We are looking for a crystal among 11 crystals that contain silicon with a minimum direct gap of 0.5 eV, give or take 0.1 eV. Each candidate is calculated in turn with r2SCAN in the unnamed plane-wave code. The crystal structures had been relaxed with PBEsol before these calculations.

We already have the mean atomic mass for each candidate, so we list it here:

<table>
<tr><th>candidate</th><th>mean atomic mass (u)</th></tr>
<tr><td>Si3N4 (Fd-3m)</td><td>20.04</td></tr>
<tr><td>SiGe3O8 (C2/m)</td><td>31.16</td></tr>
<tr><td>YScSi2O7 (C2)</td><td>27.46</td></tr>
<tr><td>SiGe7 (Cm)</td><td>67.06</td></tr>
<tr><td>MgSiN2 (I-42d)</td><td>20.10</td></tr>
<tr><td>Si3Ge3N8 (P-6)</td><td>29.59</td></tr>
<tr><td>Sc2AlGaSiO8 (Cm)</td><td>26.36</td></tr>
<tr><td>ZrSiSn2O8 (P3m1)</td><td>40.39</td></tr>
<tr><td>Si3N4 (P6_3/m)</td><td>20.04</td></tr>
<tr><td>SiC (wurtzite)</td><td>20.05</td></tr>
<tr><td>SiO2 (Pna2_1)</td><td>20.03</td></tr>
</table>

The choice is guided by a trend seen in earlier results for crystals that contain silicon: the ones with a higher mean atomic mass mostly have a smaller minimum direct gap.

We start with ZrSiSn2O8, which gives 3.6 eV. To bring the value down, we choose a crystal with a higher mean atomic mass, namely SiGe7 (67.06 u). The result is 0.6 eV. This crystal meets the target of 0.5 eV within the tolerance, and the search ends.